The question addressed here is at which biaxial strain in the (001) plane the mean nearest-neighbour distance of Ca2TiGeN4 (I-4) reaches 2.012 Å, within 0.001 Å, and it is answered by PET-OMat-S+D3(BJ) calculations in UPET. Calculations are available only at -3, -2, -1 and 0 %, so the answer can be given only in terms of these settings.

The first run, at 0 %, gives 2.016 Å. It is established that stretching a crystal usually moves its atoms apart. As the value found up to this point is too high, the search continued at -1 %, where the calculation gave 2.013 Å. With this value inside the tolerance, the search is complete, having taken two runs in total.